Screening films that contain oxygen for a target electron affinity

The question is which of 10 films that contain oxygen has an electron affinity of 3.0 eV, to within 0.1 eV. Candidates are calculated one after the other with PBE0@PBE in GPAW. The crystal structures were relaxed beforehand with PBEsol. Earlier calculations give the band gap of each candidate. The values are listed below.

| candidate | crystal structure | film | band gap (eV) |
|---|---|---|---|
| LaTaO4(010) | C2/c | 17.1 Å | 6.476 |
| Si2Ge2SbN3O2(100) | – | 10 Å, Sb at the surface | 2.730 |
| Sr2ZnWO6(010) | P2_1/c | 5.6 Å | 5.420 |
| Ta2O5(010) | Pmmn | 6.5 Å | 4.460 |
| Y2Si3N4O3(100) | P-42_1m | 3.8 Å | 4.613 |
| MgZnO2(11-20) | R3m | 8.1 Å | 4.446 |
| Al4GeO8(001) | C2/m | 7.6 Å | 4.404 |
| SiGeN2O(100) | P2_1 | 14.4 Å | 5.183 |
| MgWO4(110) | I4_1/amd | 9.5 Å | 6.357 |
| LiInO2(11-20) | R-3m | 9.5 Å | 3.858 |

Earlier results for films that contain oxygen show that the band gap and the electron affinity mostly move in opposite directions. This trend guides the choice of candidates. The search starts with LiInO2(11-20), which gives 3.2 eV. The value exceeds the target, so the search moves to a larger band gap. The next candidate, Al4GeO8(001), has 4.404 eV. It yields 3.9 eV. For Al4GeO8(001), the value moved the wrong way. The band gap alone does not determine the result. Further candidates are examined. Since the result is too high, a candidate with a larger band gap is chosen. MgWO4(110) has a band gap of 6.357 eV and gives 2.5 eV. The last two results define a straight line that meets the target at a band gap near 5.660 eV. The candidate Sr2ZnWO6(010), with 5.420 eV, comes closest. The calculation gives 1.5 eV. Contrary to the expected trend, Sr2ZnWO6(010) takes the value further from the target. This shows that the band gap is not the only factor. The search continues. Since the result is too low, a candidate with a smaller band gap is chosen. MgZnO2(11-20) has a band gap of 4.446 eV and gives 3.0 eV. This crystal meets the target of 3.0 eV within the tolerance. Five runs were needed in total.